Which of 15 crystals of two elements has a minimum direct gap of 0.941 eV, within 0.100 eV? We calculated the minimum direct gap with WC in FLEUR, one candidate at a time. Prior to these calculations, the geometries were relaxed with PBE.

The known values of the mean atomic mass for the candidates are given in the following table.

| candidate | mean atomic mass (u) |
|---|---|
| HgTe (P3_121) | 164.09 |
| WO3 (ReO3 type) | 57.96 |
| AlN (P6_3/mmc) | 20.49 |
| AgCl (zinc blende) | 71.66 |
| TiGe (zinc blende) | 60.25 |
| In2O3 (Pbcn) | 55.53 |
| ZnO (rock salt) | 40.69 |
| TiO2 (fluorite) | 26.62 |
| Si3N4 (Fd-3m) | 20.04 |
| Si11Ge (P-4m2) | 31.80 |
| CdS (P6_3mc) | 72.23 |
| In2O3 (R-3) | 55.53 |
| ZrO2 (fluorite) | 41.07 |
| Sc2O3 (R-3c) | 27.58 |
| ZnO (wurtzite) | 40.69 |

The choice of candidates was guided by earlier results for crystals of two elements, in which a higher mean atomic mass mostly goes with a smaller minimum direct gap.

The search started with WO3, whose minimum direct gap comes out as 1.591 eV. Since the result is too high, CdS, whose mean atomic mass is higher at 72.23 u, was calculated next, giving 0.905 eV. This agrees with the target of 0.941 eV within the tolerance, so this crystal is the one sought, identified after two runs.